ScTaO4 (Pc): adjusting pressure to reach a wanted density

The aim here is a density of 7.72 g/cm³ for ScTaO4 (Pc), accurate to 0.03 g/cm³, and the setting to vary is the pressure. All runs use PBEsol in VASP 6.6.1. The calculations are limited to a fixed set of settings, namely 0, 3, 6 and 12 GPa, and no values in between are available.

At 0 GPa, the starting point, the result is 7.46 g/cm³. The value so far is too low. Since pressure raises the density, the next setting should lie on the side this indicates, and so we take 3 GPa, which gives 7.60 g/cm³.

A straight line through the last two runs reaches the target at about 5.6 GPa. The nearest available setting is 6 GPa, and it gives 7.73 g/cm³. This is within the tolerance, and the search is complete after three runs.